## The pressure required for a given volume per atom of BN (zinc blende)

The question considered here is at which pressure the volume per atom of BN (zinc blende) reaches 5.726 Å³, to within 0.010 Å³. It is answered by calculations with PBEsol in Quantum ESPRESSO. Only the settings 0, 5, 10 and 20 GPa are accessible to calculation.

Starting at 0 GPa, one obtains 5.868 Å³.

The value obtained so far is too high. Since pressure lowers the volume per atom, the next run is made at 10 GPa, which gives 5.724 Å³.

It agrees with the target of 5.726 Å³ within the tolerance, which concludes the search.